This search looked for the strain along [001] under uniaxial stress that brought the density of ZrHfTa3NbC6 (Cm) to 11.74 g/cm³, within 0.01 g/cm³, using PBEsol calculations in GPAW. The calculations could be set up only at the following settings: 0, +0.75, +1.5 and +2.25 %.

A first run was made at 0 %, giving 11.84 g/cm³. The last value was too high. The next setting, +1.5 %, was taken from the side indicated by the fact that stretching a crystal usually lowers its density, and the run gave 11.74 g/cm³. Since this lay within the tolerance, the search was complete.